Finding the biaxial strain in the (100) plane that gives Al5GaP6 (Cm) a target minimum direct gap

Using GLLB-SC in GPAW 26.7.0, the biaxial strain in the (100) plane was adjusted from run to run to bring the minimum direct gap of Al5GaP6 (Cm) to 2.62 eV, within 0.02 eV. The calculations use structures previously relaxed with a different method, PBEsol. The available settings are limited to 0, +1, +2 and +3 %.

The first run, at 0 %, gives 3.11 eV. The first run used a setting at one end of the available range, and its value was too high. Only settings on one side therefore remain, and the next is +1 %, which gives 2.99 eV. The change was in the right sense but insufficient, so +2 % is tried, with a result of 2.81 eV. The last two runs, joined by a straight line, point to about +3.1 %. Taking the nearest available setting, +3 %, gives 2.62 eV. This meets the target within the tolerance, and the search finished after four runs.